The aim was to find the share of Te replaced by Se at which the density of ZnCu2GeTe4 (I-4) reached 5.615 g/cm³, within 0.020 g/cm³. This was answered with PBEsol calculations in GPAW. Only the settings 0, 25, 50, 75 and 100 % were available for the runs.

The first run, at 50 %, gave 5.888 g/cm³. Too high so far. One run alone could not show the direction, and a second was made at 25 %, with 5.986 g/cm³. This moved away from the target, so the search turned to the other side, at 75 %, which gave 5.759 g/cm³. This moved toward the target without reaching it, so the search went further, to 100 %, which gave 5.611 g/cm³. The result fell within the tolerance, and no further runs were needed.